Aim: among 8 crystals that contain gallium, find one with a transverse speed of sound of 2.326 km/s (tolerance 0.060 km/s). Each candidate is calculated in turn with PET-MAD-S 1.6, using UPET 0.3.1. The candidates and their mean nearest-neighbour distances, known from earlier runs:

| candidate | mean nearest-neighbour distance (Å) |
|---|---|
| AlGa4As3N2 (R3m) | 2.1649 |
| GaInSe3 (P6_3/mmc) | 2.6030 |
| NaLiGa2Te4 (I-4) | 2.7037 |
| AlGa2SbN2 (Cm) | 2.0747 |
| Al3Ga3AsP5 (Pmm2) | 2.3724 |
| AlGaIn2P4 (Pm) | 2.4120 |
| AlGaBi2 (P-4m2) | 2.7554 |
| GaIn2Sb2P (Cm) | 2.5361 |

Within crystals that contain gallium, earlier results suggest that a larger mean nearest-neighbour distance mostly means a lower transverse speed of sound. Candidates picked with that in mind.

1. Began with NaLiGa2Te4 and got 1.534 km/s.
2. Result below target. Next candidate AlGaIn2P4, whose mean nearest-neighbour distance of 2.4120 Å is smaller. It gives 3.076 km/s.
3. From a linear estimate the target should lie at a mean nearest-neighbour distance of about 2.5539 Å. The nearest candidate still untried is GaIn2Sb2P, at 2.5361 Å, which gives 2.252 km/s.

Search finished after three runs with no match. On the present results and the search rule, the mean nearest-neighbour distance wanted lies between 2.4120 Å and 2.5361 Å. The untried candidates all fall outside that range. Of those calculated, GaIn2Sb2P came closest, at 2.252 km/s.